# A search among crystals that contain titanium for a prescribed formation energy

Which of 10 crystals that contain titanium has a formation energy of −1.00 eV/atom, within 0.10 eV/atom? The candidates are calculated one by one with PBEsol in Quantum ESPRESSO. Values of the volume per atom, known from earlier calculations, are tabulated below for all candidates.

| candidate | volume per atom (Å³) |
|---|---|
| TiW2CN2 (P-6m2) | 9.9 |
| Ti3AlO6 (R3) | 9.8 |
| HfTi2 (C2/m) | 18.4 |
| Ti2SnPbO6 (P4/mmm) | 11.9 |
| TiAl2 (Cmcm) | 15.8 |
| TiNbO4 (R-3m) | 9.7 |
| TiAl2Pt (P4/mmm) | 15.0 |
| HfTi (P4/mmm) | 19.2 |
| TiCrP (P-62m) | 12.4 |
| ZrTi2N3 (P-3m1) | 10.1 |

In earlier results for crystals that contain titanium, the volume per atom and the formation energy mostly rise together: a larger volume per atom goes with a higher formation energy. This is used to select candidates.

Starting with TiAl2, the calculation gives a formation energy of −0.36 eV/atom. Since the value is too high, a candidate with a smaller volume per atom follows, namely TiAl2Pt with 15.0 Å³. The calculation gives −0.71 eV/atom. The result lies above the target. Moving to a smaller volume per atom, the next candidate is TiCrP, at 12.4 Å³, and it gives −1.05 eV/atom. This crystal is the one looked for, and no further candidates need to be examined.